Find the biaxial strain in the (001) plane for which the band gap of BaSrZr2O6 (P4/mmm) equals 3.089 eV, within 0.010 eV. The calculations use PBEsol and run in VASP. The runs can be done at 0, +1.2, +2.4 and +3.6 %. No other settings are possible.

We start at +3.6 %. The result is 2.917 eV.

The first run used a setting at one end of the range, and its value is too low. Only settings on one side remain. The next run uses +1.2 %. It gives 3.089 eV. This value is close enough to the target of 3.089 eV. The search stops here.